Among 10 crystals of three elements, we look for one with a minimum direct gap of 0.9 eV, to within 0.2 eV. Each candidate is calculated in turn, with HSE06@PBE in GPAW. The crystal structures had been relaxed beforehand, using r2SCAN. Each candidate's mean atomic mass is known in advance, and the table lists it.

```
candidate         mean atomic mass (u)
SrGa2Se4 (Cccm)                     78
AlIn2As3 (Pm)                       80
Zn3CdO4 (Cm)                        47
BaSi6N8 (Imm2)                      28
B6AsN5 (Cm)                         17
InTlTe2 (I4/mcm)                   144
La3LuO6 (Cm)                        69
Ge2SnTe3 (Immm)                    108
RbHO (Cmcm)                         34
InP3O9 (Cc)                         27
```

The choice is guided by earlier results for crystals of three elements, in which those with a higher mean atomic mass mostly have a smaller minimum direct gap. The first candidate is SrGa2Se4, and its minimum direct gap comes out as 2.8 eV. Since the result is above the target, we pick Ge2SnTe3, with a higher mean atomic mass of 108 u. Result: 0.3 eV. Below the target, so we choose AlIn2As3, whose mean atomic mass of 80 u is lower, and obtain 1.0 eV. AlIn2As3 meets the target with 1.0 eV, after three runs in total.